Question for this entry: which of the 14 crystals that contain magnesium reaches a formation energy of -0.8071 eV/atom (within 0.0900 eV/atom)? Each candidate gets its own HSE06 calculation in the unnamed code.

From earlier calculations I already have the volume per atom of each candidate:

\begin{tabular}{lr}
\hline
candidate & volume per atom (Å³) \\
\hline
Mg2SiGeO6 (C2/m) & 8.6 \\
MgMnW2O8 (P2) & 11.3 \\
MgCdPb2Sb4 (I-4) & 36.3 \\
SrMgO2 (P4/mmm) & 13.9 \\
Mg6TeSe5 (C2/m) & 21.4 \\
Mg4VO5 (I4/m) & 9.5 \\
MgCdS2 (P4/mmm) & 19.1 \\
Ca2MgHg3O6 (C2/m) & 16.0 \\
Mg5SeS4 (C2/m) & 18.1 \\
MgCd5Te6 (Pm) & 35.1 \\
MgBe7C4 (P-43m) & 7.5 \\
MgAl4As4Se (R3m) & 23.6 \\
Mg6Te5Se (C2/m) & 25.1 \\
Ca3MgC4N8 (R-3m) & 13.6 \\
\hline
\end{tabular}

From what I have seen before for crystals that contain magnesium, the volume per atom and the formation energy tend to rise together. I pick candidates on that basis.

Starting with Mg5SeS4, I get a formation energy of -1.5470 eV/atom. Too low. I moved to MgAl4As4Se, whose volume per atom is larger (23.6 Å³), and got -0.7571 eV/atom. The result for MgAl4As4Se, -0.7571 eV/atom, is close enough to -0.8071 eV/atom. That took two runs.